### Searching crystals that contain scandium for a chosen minimum direct gap

We looked among 13 crystals that contain scandium for one whose minimum direct gap came to 2.108 eV, within 0.200 eV, calculating one candidate after another with BLYP in Quantum ESPRESSO 7.5. Before these calculations, the crystal structures had been relaxed with PBE.

The table gives the mean atomic mass of each candidate, known in advance.

| candidate | structure | mean atomic mass (u) |
|---|---|---|
| Sc3In3B2N8 | P3m1 | 38.31 |
| ScAlO3 | R3c | 23.99 |
| ScInBi2O6 | R3 | 67.37 |
| ScAlO3 | Pnma | 23.99 |
| Y2ScInO6 | R3 | 43.36 |
| ScAlGaInO6 | R3 | 35.25 |
| ScZn3InO6 | R3m | 41.08 |
| Sc2AlBiO6 | R3 | 42.19 |
| ScAl2InO6 | R3 | 30.97 |
| YScSi2O7 | C2/m | 27.46 |
| ScGa2InO6 | R3 | 39.52 |
| Y2ScInN4 | I4/mmm | 49.20 |
| LaSc2AlO6 | R3 | 35.18 |

Earlier results for crystals that contain scandium showed that those with a higher mean atomic mass mostly had a smaller minimum direct gap, and this guided the choice.

The calculation for LaSc2AlO6, the first candidate, gave 4.393 eV.

Since the value was above the target, Y2ScInO6 was tried next, with a higher mean atomic mass of 43.36 u. The result was 3.921 eV.

The value was too high, pointing to a higher mean atomic mass. The next candidate, Y2ScInN4 with 49.20 u, gave 0.475 eV.

Here the trail went cold. The wanted crystal, going by the results and the rule that had shaped the search, needed a mean atomic mass between 43.36 u and 49.20 u. Every candidate still waiting to be tried fell outside those bounds. Of all the crystals computed, Y2ScInN4's value of 0.475 eV had been the closest.